At what number of layers does the band gap of SnSe2 (CdI2 type) reach 1.25 eV, within 0.01 eV? This is determined by calculations with HSE06@PBE in GPAW. Structural relaxation had been carried out earlier with PBE+D3(BJ), not with the method of these calculations. The runs are restricted to the settings 1, 2, 3 and 4 layers. Intermediate values cannot be computed.

Starting at 1 layer, the result is 1.36 eV.

The first value, obtained at the extreme setting, exceeds the target. Only one side is left open, and the next run, with 2 layers, gives 1.25 eV.

This value meets the tolerance, and no further runs are needed.